For NbSO (single layer), we seek the biaxial strain in its plane at which the film height comes to 2.764 Å within 0.004 Å, using PBE calculations in GPAW 26.7.0. Calculations are available only at -2.4, -1.2, 0, +1.2 and +2.4 %, so the answer must be chosen from these settings.

The search begins at 0 % with a value of 2.716 Å. With the value below the target and no slope available from one run, a second run is made at -1.2 %, giving 2.739 Å. A linear estimate from the last two results puts the target at about -2.5 %, so the run is made at -2.4 %, the closest setting available, and gives 2.764 Å. This meets the target: at -2.4 %, the value is 2.764 Å, found after three runs.